I looked for the thickness of a film with (11-20) faces at which the electron affinity of TiSiC2 (P3m1) hits 3.26 eV (tolerance 0.02 eV), using PBE in VASP. Runs are only available at 4.9, 6.5, 8.1 and 9.7 Å.

First run at 6.5 Å, result 3.40 eV.

Too high. With one point the direction is unclear, so a second run at 9.7 Å gives 3.27 eV.

That is within the tolerance, so the search stops here.